### Finding the biaxial strain in the (001) plane that gives CoSbO3 (P4mm) the wanted density

The question is simple to state: what biaxial strain in the (001) plane gives CoSbO3 (P4mm) a density of 5.94 g/cm³, to within 0.01 g/cm³? Calculations with rev-vdW-DF2 in VASP 6.6.1 provide the answer. The settings at which I am able to carry out runs are -1.6, -0.8, 0, +0.8 and +1.6 %.

My first run is at 0 %. The result is 6.05 g/cm³. My result is too high at this point. Since stretching a crystal usually lowers its density, the next setting should be +0.8 %. It gives 5.99 g/cm³. A straight line through the last two runs reaches the target at about +1.47 %. The nearest setting available is +1.6 %, which gives 5.95 g/cm³. This is within the tolerance, so the search ends here.